The target is a Debye temperature of 643.15 K, within 20.00 K, among 13 crystals that contain gallium. The Debye temperature is obtained for one candidate at a time from PET-MAD-S 1.6 calculations in UPET 0.3.1.

The following table lists the volume per atom of the candidates, taken from earlier calculations.

| candidate | volume per atom (Å³) |
|---|---|
| AlGaInSb3 (P3m1) | 31.100 |
| AlGa3Bi3P (Cm) | 28.896 |
| Lu2ScGa9 (P-3m1) | 17.630 |
| GaB4N5 (R3m) | 6.897 |
| GaInSbAs (Pmm2) | 28.608 |
| Ga2TeSeS (Cc) | 27.413 |
| Sc5GaN6 (C2/m) | 11.002 |
| Al2Ga2SbAs3 (R3m) | 24.323 |
| AlGa2InSb4 (Ima2) | 30.556 |
| Al2GaIn5Sb8 (Imm2) | 32.771 |
| GaInTeS2 (Cc) | 28.821 |
| AlGaIn4As6 (Cm) | 26.461 |
| Ga2In4Sb3P3 (C2) | 27.886 |

Within crystals that contain gallium, earlier results show a lower Debye temperature mostly accompanying a larger volume per atom, which guides the selection.

The search begins with GaInSbAs, which gives 243.55 K.

Since the value is too low, a candidate with a smaller volume per atom follows, namely Lu2ScGa9 with 17.630 Å³. The calculation gives 324.80 K.

As the value falls short of the target, the next candidate is chosen with a smaller volume per atom. This is Sc5GaN6 (11.002 Å³), which yields 831.64 K.

The search ends here without a match. Taken together with the guiding rule, the results so far place the volume per atom of the wanted crystal between 11.002 Å³ and 17.630 Å³, yet none of the untried candidates falls in this interval. The closest result, obtained after three runs, was that of Sc5GaN6, at 831.64 K.